Calculations with PBEsol in Quantum ESPRESSO were used to find the pressure at which the Grüneisen parameter of ZnO (wurtzite) is -0.18, within 0.03. Only 0, 4, 8 and 12 GPa can be run, and nothing in between.

I began at 0 GPa and got 0.51. Too high at the extreme setting means the remaining settings are all on one side. The next run uses 8 GPa and returns 0.09.

Fitting a line through the last two results puts the target near 13.1 GPa. I ran the nearest setting, 12 GPa: -0.17. That is within the tolerance of the target, so the search stops here after three runs.